Calculations with PBEsol in the unnamed plane-wave code determine the ionisation energy of 10 films with (001) faces, one at a time, until one comes to 6.798 eV, within 0.090 eV. The table lists the band gap of each candidate from earlier calculations.

| candidate | crystal structure | film | band gap (eV) |
|---|---|---|---|
| PbS(001) | rock salt | 5.9 Å | 1.53 |
| Li3Cu2Br5(001) | – | 14 Å, Cu at the surface | 0.76 |
| ThGeO4(001) | I4_1/a | 8.6 Å | 3.77 |
| SrHfO3(001) | Pnma | 5.7 Å | 3.26 |
| WPbO4(001) | I4_1/a | 11.9 Å | 3.03 |
| SiO2(001) | P4_12_12 | 15.8 Å | 3.79 |
| Bi2SO2(001) | Pnnm | 7.6 Å | 1.63 |
| Li2HIO(001) | Pnma | 9.7 Å | 3.84 |
| ZrHfO4(001) | P-42_1m | 19.3 Å | 3.57 |
| Rh4SbAs3Te4(001) | – | 12 Å, Sb at the surface | 0.19 |

For films with (001) faces, earlier results link the band gap to the ionisation energy: where the band gap is larger, the ionisation energy is mostly higher. The choice of candidates follows this. The first candidate is Bi2SO2(001), with an ionisation energy of 4.972 eV. Since the value is below the target, ThGeO4(001) is chosen for its larger band gap of 3.77 eV. Its result is 6.790 eV. The crystal matches the target of 6.798 eV. The search ends after two runs.